For ZnAlInO4 (R3m), the band gap should reach 1.602 eV, within 0.010 eV. The task is to find the biaxial strain in the (0001) plane at which this happens. Each run is an LDA calculation in SIESTA 5.4.2. The crystal structures had been relaxed with PBE before these calculations. The set of possible settings is -1, 0, +1 and +2 %, and no others can be run.

I started at −1 %. This gives 1.826 eV.

A value above the target at the end of the range leaves only one direction open. The run with +1 % comes next and gives 1.733 eV.

The result is closer to the target, but not close enough. I continued in the same direction to +2 %. There the result is 1.608 eV.

This result is within the tolerance of the target. The search ends here.

Here are all the runs in the order they were carried out.

\begin{tabular}{lr}
\hline
strain (\%) & band gap (eV) \\
\hline
-1 & 1.826 \\
1 & 1.733 \\
2 & 1.608 \\
\hline
\end{tabular}